Target for this search: an elastic constant C13 of 82.18 GPa, within 2.00 GPa, among 11 crystals of space group R-3 that contain oxygen. The candidates are calculated one by one with CHGNet 0.3.0 in the chgnet package. For each candidate, the mean nearest-neighbour distance is available from earlier work and is summarised here.

<table>
<tr><th>candidate</th><th>mean nearest-neighbour distance (Å)</th></tr>
<tr><td>Li2TaNbO6</td><td>2.008</td></tr>
<tr><td>Li2NbVO6</td><td>1.938</td></tr>
<tr><td>HfNiO3</td><td>2.047</td></tr>
<tr><td>Mn3SeO6</td><td>1.941</td></tr>
<tr><td>Lu2O3</td><td>2.178</td></tr>
<tr><td>Na2TaOsO6</td><td>2.057</td></tr>
<tr><td>In6MoO12</td><td>2.051</td></tr>
<tr><td>Li2NbSbO6</td><td>1.999</td></tr>
<tr><td>La2FeBiO6</td><td>2.157</td></tr>
<tr><td>Y2ZnNiO6</td><td>1.973</td></tr>
<tr><td>Li2NbBiO6</td><td>1.987</td></tr>
</table>

The choice is guided by a trend seen in earlier results for crystals of space group R-3 that contain oxygen: where the mean nearest-neighbour distance is larger, the elastic constant C13 is mostly lower.

First, Li2NbSbO6 was calculated, giving 91.15 GPa.

Too high. Following the rule of thumb, HfNiO3 was chosen next for its larger mean nearest-neighbour distance of 2.047 Å, and it gave 89.49 GPa.

The result exceeds the target. The next candidate is therefore Na2TaOsO6, whose mean nearest-neighbour distance is larger at 2.057 Å. Its result was 83.17 GPa.

The result matches the target of 82.18 GPa, so this is the crystal that was looked for. The search took three runs.